The question was at which biaxial strain in the (001) plane the maximum zone-centre phonon frequency without LO shift of AlGa2N3 (Imm2) reached 684.9 cm⁻¹, within 1.0 cm⁻¹. We answered it with PET-OMat-S calculations in UPET. The answer had to come from runs at 0, +0.5, +1 and +1.5 %. Those were the only settings allowed.

The search began at 0 %, which gave 687.0 cm⁻¹. The first run sat at the edge of the available settings, and its value came out too high. That left one side to search. +0.5 % came next and gave 681.2 cm⁻¹. The target of 684.9 cm⁻¹ fell between the results for 0 % and +0.5 %. These were neighbours among the settings. Neither came within the tolerance. The search found no setting. The nearest result was 687.0 cm⁻¹, for 0 %. A linear estimate put the target at about +0.18 %.